A chosen band gap sought among crystals that contain magnesium

It was to be found which of 14 crystals that contain magnesium reaches a band gap of 2.75 eV, within 0.20 eV. For this, the candidates were calculated one at a time with G0W0@PBE, using VASP. Structural relaxation had been carried out beforehand with PBEsol.

For each candidate, the mean atomic mass, which was known beforehand, is given in the following table.

```
candidate         mean atomic mass (u)
Mg4TeS3 (P3m1)                      40
MgCdS2 (P3m1)                       50
MgZnO2 (R-3m)                       30
MgGeSeS (R3m)                       52
SrMgS2 (R-3m)                       44
NaLiMgGeO4 (Cm)                     24
Mg4As2S (P-6m2)                     40
MgTiO3 (P4mm)                       24
MgCdF4 (P4/mmm)                     35
MgZrB2O6 (R-3)                      23
MgB2C2 (P-3m1)                      14
Na2MgSe2 (P-4m2)                    46
Mg3As2 (P-3m1)                      45
MgPbN2 (R-3m)                       65
```

The candidates were chosen with the help of earlier results for crystals that contain magnesium, in which a higher mean atomic mass mostly goes together with a smaller band gap.

The first candidate taken was MgCdF4, and its band gap came out as 6.90 eV. The result exceeded the target, and MgPbN2, whose mean atomic mass was 65 u, was chosen for its higher mean atomic mass. It gave 0.61 eV. A linear estimate from the last two results places the target at a mean atomic mass of about 55 u. The nearest remaining candidate is MgGeSeS, at 52 u, which gave 1.30 eV. Too low a result was obtained, and the next candidate, Mg4TeS3, was picked for its lower mean atomic mass of 40 u. Its result is 2.77 eV. This agrees with the target of 2.75 eV within the tolerance, and the search was concluded with this crystal. In total, four runs were made.